The aim here is to find, among 14 crystals that contain iron, one with a mean nearest-neighbour distance of 2.650 Å to within 0.010 Å. Each candidate is calculated in turn using AM05 in Quantum ESPRESSO 7.5. We already know the mean atomic mass of each candidate, collected in the table below.

| candidate | mean atomic mass (u) |
|---|---|
| FePt (R-3m) | 125.5 |
| FeRh (CsCl type) | 79.4 |
| VFeP (half-Heusler) | 45.9 |
| TiInFeCo (F-43m) | 69.4 |
| FeNi3 (Cu3Au type) | 58.0 |
| TiAlFeCo (F-43m) | 47.4 |
| VFe (CsCl type) | 53.4 |
| FeCo (CsCl type) | 57.4 |
| FeNi2Pt (P-3m1) | 92.1 |
| FeCoNi2 (P-3m1) | 58.0 |
| Fe2CoPd (P4/mmm) | 69.3 |
| FePd3 (Cu3Au type) | 93.8 |
| FePt3 (Cu3Au type) | 160.3 |
| FeCo3 (Cu3Au type) | 58.2 |

Earlier work on crystals that contain iron suggests a helpful rule for them: where the mean atomic mass is higher, the mean nearest-neighbour distance is mostly larger as well. This guides the choice.

First up is FePt3, which gives 2.721 Å. With the result above the target, we try FePt, whose mean atomic mass of 125.5 u is lower. Its result is 2.655 Å. That settles it: this is the crystal the search set out to find.